This memo tracks a search through 9 crystals of space group Cmcm that contain antimony for a density of 7.43 g/cm³, within 0.09 g/cm³. Each candidate is run separately with PBEsol in GPAW.

We already have the mean atomic mass for all candidates, as shown in the table.

\begin{tabular}{lr}
\hline
candidate & mean atomic mass (u) \\
\hline
InSb & 118.3 \\
Sr4BiSb & 113.5 \\
GaSb & 95.7 \\
Li9Sb2As & 31.7 \\
LaSb2 & 127.5 \\
SnSbClO2 & 61.6 \\
Al3Sb2As & 66.6 \\
PbSbClO2 & 79.3 \\
TaSbO5 & 54.7 \\
\hline
\end{tabular}

For crystals of space group Cmcm that contain antimony, earlier results point to a trend: the mean atomic mass and the density mostly rise together. So a higher mean atomic mass suggests a higher density, and we pick accordingly.

First up is Al3Sb2As, with a density of 5.18 g/cm³.

Since the value is too low, we try Sr4BiSb, which has a higher mean atomic mass of 113.5 u. Result: 5.09 g/cm³.

The result for Sr4BiSb moved away from the target, against the rule of thumb, so mean atomic mass is clearly not the whole story. We carry on. Since the value is too low, we try LaSb2, which has a higher mean atomic mass of 127.5 u. Result: 7.46 g/cm³.

This crystal fits the requirement, which wraps up the search after three runs.